Picking a crystal with a given elastic constant C13 from crystals that contain silicon

This search goes through 11 crystals that contain silicon to find one with an elastic constant C13 of 89.1 GPa, within 4.0 GPa. The elastic constant C13 is calculated for one candidate at a time, using PET-MAD-S 1.6 in UPET. Here is the formation energy of each candidate, taken from earlier calculations.

```
candidate  structure  formation energy (eV/atom)
HfTiSiN          R3m                      -1.172
Si3Ge3N8          R3                      -0.658
Hf4SiC3     P6_3/mmc                      -1.020
Zr5SiN8         R-3m                      -1.541
WSi2          I4/mmm                      -0.312
SrAl2GaSi      P-3m1                      -0.284
Si3Sn4Pb9       P3m1                       0.257
CdIrSi3         I4mm                      -0.125
Si6GePb3         R3m                       0.342
Nb6AlSiC4      P-6m2                      -0.653
TiTaSi2         R-3m                      -0.313
```

To choose among the candidates, we lean on earlier results for crystals that contain silicon. In those, a higher formation energy mostly came with a lower elastic constant C13.

The first candidate is SrAl2GaSi, and its elastic constant C13 comes out as 31.7 GPa. That is too low. The next candidate, Hf4SiC3, has a lower formation energy (-1.020 eV/atom) and gives 117.5 GPa. From the last two results, a straight line suggests a formation energy of about -0.776 eV/atom. Among the remaining crystals, Si3Ge3N8 with -0.658 eV/atom is closest. It gives 117.2 GPa. That is too high, so we pick a crystal with a higher formation energy next: WSi2, whose formation energy is -0.312 eV/atom. It gives 89.9 GPa. So this crystal matches within the tolerance, and the search stops here.